**Locating a given minimum direct gap among crystals that contain antimony**

The aim was to find which of 12 crystals that contain antimony had a minimum direct gap of 0.878 eV, within 0.040 eV. The minimum direct gap was calculated with rev-vdW-DF2 in VASP 6.6.1 for one candidate at a time. Values of the formation energy for each candidate were available from earlier calculations and are listed in the following table.

| candidate | structure | formation energy (eV/atom) |
|---|---|---|
| NaSbS2 | R-3m | -0.78 |
| InGe2SbSe5 | P3m1 | -0.33 |
| ScAlSb2O6 | Pmm2 | -2.34 |
| SbP5 | Cm | 0.07 |
| Ge3Sb2O9 | P6_3/m | -1.66 |
| ScSb3Te2Se4 | Cm | -0.58 |
| Ge2BiSb3S8 | R3m | -0.35 |
| Sb2TeO2 | R3m | -0.65 |
| Sn2SbS2Br3 | Cmc2_1 | -0.71 |
| Sb2O3 | Pmmn | -1.30 |
| Sb2O3 | Cmcm | -1.21 |
| CuSn2SbBr8 | P4mm | -0.63 |

Earlier results for crystals that contain antimony showed that those with a higher formation energy mostly had a smaller minimum direct gap, and this guided the choice of candidates.

The first candidate was Sb2O3 (Pmmn), whose minimum direct gap came out as 1.213 eV.

The value lay above the target, so the search moved to a higher formation energy. For NaSbS2, with -0.78 eV/atom, the calculation gave 1.195 eV.

Being too high, the result led to the choice of ScSb3Te2Se4, a crystal with a higher formation energy of -0.58 eV/atom, which yielded 0.794 eV.

A linear estimate based on the last two results gave a formation energy of about -0.62 eV/atom. The candidate CuSn2SbBr8, with -0.63 eV/atom, was closest and resulted in 0.536 eV.

The result for CuSn2SbBr8 moved away from the target, contrary to the rule of thumb, which showed that the formation energy was not the only factor. Being too low, the result led to the choice of Sn2SbS2Br3, a crystal with a lower formation energy of -0.71 eV/atom, which yielded 0.873 eV.

This crystal matched the target of 0.878 eV, and the search ended after five runs.